Out of 13 films that contain selenium, which one has an ionisation energy of 5.79 eV within 0.07 eV? Candidates are calculated one at a time with HSE03 in VASP 6.6.1 to answer this. These calculations start from structures that had already been relaxed with PBE. Earlier calculations already give the band gap for every candidate, as listed here:

```
candidate        crystal structure                    film  band gap (eV)
CdHgTeSe(11-20)                  –  9 Å, Te at the surface            1.7
Hg2SeS(11-20)                 P3m1                   8.7 Å            1.4
SnPbSeS(11-20)                 R3m                   8.5 Å            1.4
Pb2SeS(11-20)                 R-3m                   8.6 Å            1.7
Sc2GeTe3Se(010)               Imm2                   8.8 Å            1.0
ZnCdTeSe(11-20)               P3m1                   8.7 Å            2.1
SnPbSe2(11-20)                R-3m                   4.3 Å            1.7
Be3Se2S(11-20)                   –  11 Å, S at the surface            3.8
Be3Se2O(11-20)                   –  11 Å, O at the surface            3.9
Sb4Te3Se3(010)                C2/m                   8.3 Å            1.5
Cd2SeS(11-20)                    –  8 Å, Se at the surface            2.5
HgCdSe2(11-20)                   –  9 Å, Se at the surface            1.6
Pb3TeSe2(100)                 Immm                  12.8 Å            1.4
```

In earlier results for films that contain selenium, those with a larger band gap have mostly had a higher ionisation energy as well, and this guides the choice here.

For the first candidate, Pb3TeSe2(100), the calculated ionisation energy is 4.84 eV. The result is too low, so a crystal whose band gap is larger comes next. That is Cd2SeS(11-20) (2.5 eV), which gives 6.47 eV. Following a linear estimate based on the last two results, a band gap near 2.0 eV should hit the target. Among the candidates left, ZnCdTeSe(11-20) (2.1 eV) is nearest and gives 5.88 eV. That is too high, so the next candidate should have a band gap that is smaller: CdHgTeSe(11-20), with 1.7 eV. It gives 5.79 eV. This is the crystal we were looking for, so the search stops here.